Which of 11 crystals that contain yttrium has a minimum direct gap of 3.45 eV, within 0.10 eV? We calculate the minimum direct gap one candidate at a time with vdW-DF-cx in SIESTA 5.4.2. Structural relaxation was done separately, with r2SCAN.

The mean atomic mass is already known for each candidate and is listed below.

| candidate | mean atomic mass (u) |
|---|---|
| Y4Zr3HfO14 (R-3m) | 46.90 |
| YGe3H3O6 (R3m) | 31.22 |
| Y6ScInN8 (P2/m) | 50.33 |
| LaYSc2O6 (P4/mmm) | 41.37 |
| Y2Si2O7 (P2_1/m) | 31.45 |
| YAl2In2N5 (I-4m2) | 44.25 |
| YSc2AlO6 (P-6m2) | 30.18 |
| Y2Sc2InN5 (Immm) | 45.26 |
| LaYIn2O6 (P4/mmm) | 55.35 |
| YSc4InN6 (Amm2) | 38.97 |
| LaYAl2O6 (P4/mmm) | 37.78 |

Since earlier results for crystals that contain yttrium mostly pair a higher mean atomic mass with a smaller minimum direct gap, we choose candidates accordingly.

We start with Y2Si2O7, which gives 5.50 eV. The value is above the target. The next candidate should have a higher mean atomic mass. LaYSc2O6 has 41.37 u, and it gives 2.58 eV. A linear estimate from the last two points suggests a mean atomic mass near 38.41 u. Of those left, YSc4InN6, at 38.97 u, comes closest and yields 1.02 eV. Against expectation, YSc4InN6 moved the result away from the target. The mean atomic mass is clearly only part of the picture, and we continue. Since the value falls short, we try LaYAl2O6, whose mean atomic mass is lower at 37.78 u. It gives 3.50 eV. This is the crystal we were after, which completes the search.